## Finding the pressure that gives MnNiSb (half-Heusler) the wanted density

Here the target is a density of 8.50 g/cm³ for MnNiSb (half-Heusler), within 0.05 g/cm³, and the quantity we vary is the pressure. Calculations are done with PBEsol in VASP. Keep in mind that calculations are available only at 0, 5, 10, 15 and 20 GPa, so the answer has to be one of these settings.

The calculation at 0 GPa comes out at 7.93 g/cm³. So far the result is too low. Recall that pressure raises the density. Following that, we try 5 GPa next and obtain 8.22 g/cm³.

The linear estimate through the last two runs is about 9.8 GPa. At 10 GPa, the nearest setting available, the result is 8.48 g/cm³. The target is met within the tolerance, and the search is complete.

To close, the table shows all runs in the order in which they were made.

```
pressure (GPa),density (g/cm³)
0,7.93
5,8.22
10,8.48
```